Determination of the biaxial strain in the (001) plane that gives GaInAsP (Pmm2) the required mean nearest-neighbour distance

At which biaxial strain in the (001) plane does GaInAsP (Pmm2) attain a mean nearest-neighbour distance of 2.4526 Å, within a tolerance of 0.0010 Å? Calculations with MACE-MPA-0+D3(BJ) in MACE are used to answer this. The set of admissible settings is restricted to -1.5, -0.75, 0, +0.75 and +1.5 %.

Starting at 0 %, the value obtained is 2.4576 Å. At this stage the result is too high. It is known that stretching a crystal usually moves its atoms apart. The search therefore moves to −1.5 %, where the calculated value is 2.4475 Å. A straight line through the last two runs reaches the target at about −0.74 %. The nearest available setting is −0.75 %, which gives 2.4526 Å. This result is within the tolerance, and the search ends after three runs.

A complete record of the runs described above, in the order of execution, is given below.

```json
[
  {"strain (%)": 0, "mean nearest-neighbour distance (Å)": 2.4576},
  {"strain (%)": -1.5, "mean nearest-neighbour distance (Å)": 2.4475},
  {"strain (%)": -0.75, "mean nearest-neighbour distance (Å)": 2.4526}
]
```